We look for the biaxial strain in the (001) plane that brings the minimum direct gap of WMoSe2S2 (Pm) to 1.255 eV, within 0.010 eV, calculating each setting with r2SCAN+D3(BJ) in VASP 6.6.1. Only the settings 0, +1, +2 and +3 % are available, so the search is limited to these values.

The search opens with a run at +2 %, which gives 1.071 eV.

Too low so far. To learn which way to move, we add a run at 0 %, which gives 1.255 eV. The result matches the target within the tolerance, so we stop here.